### Locating the pressure at which RuWCN (P-6m2) reaches a target change in volume per atom

The question is which pressure brings the change in volume per atom of RuWCN (P-6m2) to -3.12 %, within 0.10 %. Calculations with PBEsol in VASP answer it. The available settings are limited to 3, 6, 9 and 12 GPa.

At 6 GPa the result is -1.64 %. Above target, direction not yet known. A second run at 3 GPa yields -0.84 %. From a straight line through the two latest results, the target is expected near 11.6 GPa. At 12 GPa, the nearest setting available, the result is -3.15 %. The target was -3.12 %. This result is within tolerance, and the search stops here.